# Setting the biaxial strain in the (0001) plane to match a wanted isotopically pure lattice thermal conductivity at 300 K for Al2BP3 (P3m1)

At what biaxial strain in the (0001) plane does Al2BP3 (P3m1) reach an isotopically pure lattice thermal conductivity at 300 K of 30.29 W/(m K), to within 0.70 W/(m K)? To find out, we run PBEsol calculations in VASP at several settings. Only the following settings are available for runs: -2.4, -1.6, -0.8 and 0 %.

At 0 %, the first calculation comes out at 28.70 W/(m K).

With the first run at the end of the range already too low, every remaining candidate lies on one side. The workflow picks -1.6 % and obtains 35.15 W/(m K).

With the target bracketed by -1.6 % and 0 %, we pick -0.8 % from the range between them and obtain 32.07 W/(m K).

Between -0.8 % and 0 %, two adjacent settings, the result crosses 30.29 W/(m K), but neither lands within the tolerance. The nearest result is 28.70 W/(m K), from 0 %. Interpolating linearly between them gives an estimate of about -0.38 %.